### A target minimum direct gap among films with (010) faces

The question here is which of 13 films with (010) faces has a minimum direct gap of 2.892 eV, within 0.100 eV. We calculate the minimum direct gap for one candidate at a time, using PBEsol in the unnamed code. The candidates and their mean nearest-neighbour distance, as known from earlier calculations, are these:

| candidate | crystal structure | film | mean nearest-neighbour distance (Å) |
|---|---|---|---|
| Na2PbO2(010) | P2_12_12_1 | 10.1 Å | 2.219 |
| NaLi2Sc3N3Cl3(010) | Cm | 15.0 Å | 2.186 |
| CsCN(010) | Amm2 | 17.2 Å | 1.855 |
| Cu2SiSe3(010) | Cc | 11.6 Å | 2.302 |
| K4HfCS6(010) | Imm2 | 11.3 Å | 2.367 |
| TiPdSi2(010) | Pmc2_1 | 4.8 Å | 2.411 |
| Li2O(010) | Pnma | 7.7 Å | 1.872 |
| NbAlO4(010) | Pbcn | 11.3 Å | 1.834 |
| Ge3Sn3Te3SeS2(010) | Cm | 12.4 Å | 2.617 |
| Sc2AlInN4(010) | Cm | 4.7 Å | 1.991 |
| MgZnCdO3(010) | Cm | 10.0 Å | 1.962 |
| Sb4Te3Se3(010) | C2/m | 8.3 Å | 2.673 |
| PbO2(010) | – | 15 Å, O at the surface | 2.128 |

In films with (010) faces, as earlier results show, the minimum direct gap mostly decreases as the mean nearest-neighbour distance becomes larger. This served as our guide in the search. The search begins with Li2O(010). Its minimum direct gap is 2.703 eV. Since the value is too low, the next choice is NbAlO4(010), with a smaller mean nearest-neighbour distance of 1.834 Å. Its result is 2.803 eV. This crystal is the one the search was after. Finding it took two runs in total.